From a set of 12 crystals that contain copper, a crystal with a density of states at the Fermi level of 0.57 states/eV per atom, within 0.01 states/eV per atom, is to be found by successive PBE calculations with FLEUR. The candidates are listed below together with their known mean atomic masses.

| candidate | structure | mean atomic mass (u) |
|---|---|---|
| Ni2CuSn | Heusler | 74.9 |
| Cu5AgSn2 | Pmm2 | 82.9 |
| GaNi2Cu2Ag3 | Pmmm | 79.7 |
| GaCu2Ag3Pd2 | Pmmm | 91.7 |
| Cu2Ru | antifluorite | 76.1 |
| FeCu2Sn | Amm2 | 75.4 |
| CoNi2Cu3P3 | Amm2 | 51.1 |
| ZnAlCuBi2 | Pmmm | 114.8 |
| Ti2CuAg | P4mm | 66.8 |
| GaFe2Cu2Ag3 | Pmmm | 79.0 |
| ZnAlCuSb2 | Pmmm | 79.9 |
| NiCu5Sn2 | Pmm2 | 76.7 |

Candidates are selected on the basis that, for crystals that contain copper, earlier results mostly link a higher mean atomic mass with a lower density of states at the Fermi level.

The search begins with Cu2Ru, for which a density of states at the Fermi level of 0.53 states/eV per atom is calculated.

As the result is too low, FeCu2Sn is calculated next, its mean atomic mass of 75.4 u being lower. It yields 0.58 states/eV per atom.

The target of 0.57 states/eV per atom is thus met by this crystal, and no further candidates were examined.